## Strain along [001] under uniaxial stress needed to reach a target density in Nb3VC2N2 (Cm)

We look for the strain along [001] under uniaxial stress at which the density of Nb3VC2N2 (Cm) equals 7.556 g/cm³, allowing a tolerance of 0.005 g/cm³. The answer comes from calculations with PBEsol in VASP. The data set covers the settings -1, 0, +1 and +2 % and no others.

We begin at 0 %, where the calculation gives 7.585 g/cm³. The value so far is too high. Since stretching a crystal usually lowers its density, the next setting to try is +1 %, which gives 7.554 g/cm³.

This meets the target within the tolerance, and the search stops after two runs. An interpolation between the runs puts the exact value of 7.556 g/cm³ at about +0.94 %.